One at a time, 11 crystals that contain antimony are calculated with HSE06@PBE in GPAW 26.7.0 until one shows a minimum direct gap of 4.258 eV, within 0.100 eV. Before these calculations, the structures were relaxed with another method, r2SCAN.

Listed below is the mean atomic mass of every candidate, which is known in advance.

```
candidate	mean atomic mass (u)
BSb (zinc blende)	66.28
NbSbO4 (Pna2_1)	46.44
Ga6SbAs5 (P31m)	76.23
Y3Au3Sb4 (I-43d)	134.47
AgSbS2 (C2/c)	73.44
NbPb2SbO6 (Pmm2)	72.51
TaSbO5 (I4mm)	54.67
AlSb (zinc blende)	74.37
TaSbO5 (P2/m)	54.67
NaSbF4 (R-3m)	36.79
Na2AgSbBr6 (Fm-3m)	75.50
```

Since earlier results for crystals that contain antimony show a higher mean atomic mass mostly going with a smaller minimum direct gap, the candidates are chosen accordingly. The search starts with AgSbS2, which gives 2.317 eV. That is too low, so a crystal with a lower mean atomic mass comes next: NbSbO4, whose mean atomic mass is 46.44 u. It gives 4.155 eV. On a straight line through the two latest results, the target lies near a mean atomic mass of 44.93 u. Among the remaining candidates, NaSbF4 (36.79 u) is closest and yields 5.001 eV. The search ends here without a suitable crystal. Its guiding rule, applied to the results obtained so far, points to a mean atomic mass between 36.79 u and 46.44 u, yet no remaining candidate lies in this interval. Closest was NbSbO4, with 4.155 eV.